Search over biaxial strain in the (001) plane for Si (diamond). Goal: mean nearest-neighbour distance = 2.340 Å within 0.001 Å. Runs: PBEsol, VASP 6.6.1. Runs are available only at -2.25, -1.5, -0.75 and 0 %.

Initial setting 0 %, result 2.354 Å. The result is too high, and stretching a crystal usually moves its atoms apart. That points to -1.5 %, which was run next and gives 2.340 Å. The result is close enough to 2.340 Å. Search ends.